At which biaxial strain in the (001) plane does the in-plane stress of TaSbO5 (P2/m) reach 11.27 GPa, within 1.00 GPa? Calculations with PBEsol in VASP answer this. We are restricted to runs at -2.4, -1.2, +1.2 and +2.4 %.

At +1.2 %, the first calculation gives 5.49 GPa.
The value so far is too low. Since more stretching needs more tensile stress, the next setting to try is +2.4 %, which gives 10.63 GPa.
Since this value lies within the tolerance, no further run is needed.